## The density of ZnPt3 (Cu3Au type) as a function of strain along [001] under uniaxial stress

The target is a density of 18.498 g/cm³ for ZnPt3 (Cu3Au type), within 0.006 g/cm³. We calculate with PBEsol in GPAW 26.7.0 to locate the strain along [001] under uniaxial stress that gives it. Runs are available at 0, +1, +2 and +3 % and at no other setting.

We start at 0 % and obtain 18.574 g/cm³.

With the value too high, the study turns to the side that the physics favours, because stretching a crystal usually lowers its density. It runs +2 % and obtains 18.495 g/cm³.

That meets the target of 18.498 g/cm³ within the tolerance, and the search stops after two runs.